Tuning the band gap of NaMgSb (P4/nmm) by biaxial strain in the (001) plane

Calculations with MS2 in VASP 6.6.1 were used to determine at which biaxial strain in the (001) plane the band gap of NaMgSb (P4/nmm) came to 1.014 eV, within 0.009 eV. Only the settings -3.6, -2.4, -1.2 and 0 % were available for the runs.

At 0 %, the first run gave 1.187 eV.

Since the first run was at the limit of the range and gave too high a value, every remaining candidate lay on one side of it. The following run used -1.2 % and returned 1.141 eV.

A linear estimate from the last two runs put the target at about -4.5 %, so the next run was made at the nearest available setting, -3.6 %. It gave 1.013 eV.

This met the target within the tolerance, which concluded the search.